## Tuning the mean nearest-neighbour distance of GaAlN2 (P3m1) by biaxial strain in the (0001) plane

Calculations (PET-OMat-S, UPET 0.3.1) are used to find at which biaxial strain in the (0001) plane the mean nearest-neighbour distance of GaAlN2 (P3m1) equals 1.9135 Å, to within 0.0020 Å. No settings other than -3.6, -2.4, -1.2 and 0 % can be run.

A first run at 0 % gives 1.9224 Å. Because stretching a crystal usually moves its atoms apart, and the value obtained so far is too high, the search was moved to -2.4 %. This run gave 1.9011 Å. A straight line through the last two runs reaches the target at about -1.0 %. The nearest available setting, -1.2 %, gives 1.9131 Å. This is within the tolerance, and the search ends.